Target formation energy within crystals of space group P2

Among 10 crystals of space group P2, one with a formation energy of -0.53 eV/atom within 0.10 eV/atom is sought. PBEsol calculations in GPAW, one candidate at a time.

Earlier calculations give the mean nearest-neighbour distance of each candidate:

```
candidate   mean nearest-neighbour distance (Å)
Sc2TaNbO8                                1.9441
TiNbMoSi6                                2.5330
Y2TaNbO8                                 1.9678
HfTaVSi6                                 2.5396
MgZnW2O8                                 1.8720
ZrSiGePbO8                               1.8864
La2TaNbO8                                1.9970
ZrVMoSi6                                 2.5225
YScTa2O8                                 1.9648
InAu9Sn2                                 2.8707
```

In earlier results for crystals of space group P2, mean nearest-neighbour distances and formation energies mostly rise together: a larger mean nearest-neighbour distance usually means a higher formation energy. This guides the choice. Starting with TiNbMoSi6: formation energy -0.64 eV/atom. Below the target, so a larger mean nearest-neighbour distance is tried next. HfTaVSi6, at 2.5396 Å, gives -0.56 eV/atom. Close enough to -0.53 eV/atom, so this is the crystal sought.